Locating the biaxial strain in the (001) plane at which Ga2O3 (C2/m) attains a given minimum direct gap

We seek the biaxial strain in the (001) plane at which the minimum direct gap of Ga2O3 (C2/m) equals 4.45 eV to within 0.02 eV. The calculations use HSE06@PBE as implemented in GPAW 26.7.0. The crystal structures had been relaxed with r2SCAN before these calculations. Runs are limited to -3, -2, -1 and 0 %, and no intermediate settings are available.

A first calculation is made at -1 % and gives 4.24 eV.

The value falls short of the target. Since one run alone does not indicate the direction, we try -3 % next and obtain 4.44 eV.

This lies within the tolerance, and the search is complete after two runs in total.